## Exercise: screening crystals that contain gallium by minimum optical phonon frequency

Problem: among 16 crystals that contain gallium, find one with a minimum optical phonon frequency within 3 cm⁻¹ of 74 cm⁻¹. Method: PET-OMat-S, in UPET, calculating one candidate after another.

Before the search, we gather the bulk modulus of each candidate from earlier calculations into a table.

```
candidate    structure  bulk modulus (GPa)
GaIn7Sb7As         R3m               38.81
Al2Ga2SbN3          Pm               96.95
Ga2Fe9Ge        I4/mmm              113.25
Ga5SbAs2P2       I-4m2               60.44
Y2GaRe4GeC2       Amm2              185.14
AlGa2SbP2        I-4m2               64.19
GaIn2SbAs2       I-4m2               46.78
AlGa2BN4           R3m              201.26
LaAlGa           P-6m2               63.13
Ga5Sb2As2P         R3m               53.81
GaIn2AsP2           Cm               57.49
NaLiGa2Se4      C222_1               27.44
SrGaAg2           R-3m               41.59
Ga2In2As3N          Pm               60.83
Ti2GaMo         P4/mmm              134.99
Lu6AlGaC2       P4/mmm               86.37
```

For crystals that contain gallium, earlier results suggest that the minimum optical phonon frequency tends to be higher when the bulk modulus is higher. We let this guide the search.

1. A calculation for Ga2In2As3N comes first and yields 38 cm⁻¹.
2. This is too low, so we turn to a crystal with a higher bulk modulus: Ga2Fe9Ge, with 113.25 GPa. It gives 92 cm⁻¹.
3. Drawing a straight line through the last two points, we expect the target near a bulk modulus of 95.78 GPa. The closest remaining candidate is Al2Ga2SbN3, at 96.95 GPa, which yields 81 cm⁻¹.
4. The linear estimate from the last two results is a bulk modulus of about 86.58 GPa. We take Lu6AlGaC2, whose bulk modulus of 86.37 GPa is nearest, and obtain 58 cm⁻¹.

The last step is to compare the remaining candidates with the range the search now calls for. By the search rule and the results so far, a bulk modulus between 86.37 GPa and 96.95 GPa is needed to reach 74 cm⁻¹. None of the untried candidates has one. With four runs made in total, the search ends, and the closest result belongs to Al2Ga2SbN3, with 81 cm⁻¹.